Goal: find the biaxial strain in the (0001) plane at which the minimum optical phonon frequency of Al2O3 (R-3c) reaches 323.95 cm⁻¹, within 0.60 cm⁻¹. Calculated with r2SCAN in VASP 6.6.1. Settings are limited to -2.25, -1.5, -0.75 and 0 %. Other values cannot be run.

Started at 0 %. Result: 311.67 cm⁻¹. The first run used the setting at one end of the range. Its value was too low. Only settings on one side are left, so -0.75 % is next. It gives 315.85 cm⁻¹.

By a straight line through the last two points, the target lies at about -2.20 %. The run at -2.25 %, the closest setting available, gives 323.87 cm⁻¹. Close enough to 323.95 cm⁻¹. Search done after three runs.